Using VASP with r2SCAN, we search for the biaxial strain in the (0001) plane at which the density of Ga5InN6 (P3m1) comes to 6.394 g/cm³ within 0.020 g/cm³. Runs can be carried out at -1.5, 0, +1.5 and +3 % but not in between or beyond these settings.

The search begins at 0 %, with a result of 6.260 g/cm³.

So far the value is too low. Since stretching a crystal usually lowers its density, the next run moves to the side that this points to, with −1.5 %, and gives 6.404 g/cm³.

Since this lies within the tolerance, no further runs are needed.

If we interpolate between the runs, the point where the result equals 6.394 g/cm³ lies near −1.40 %.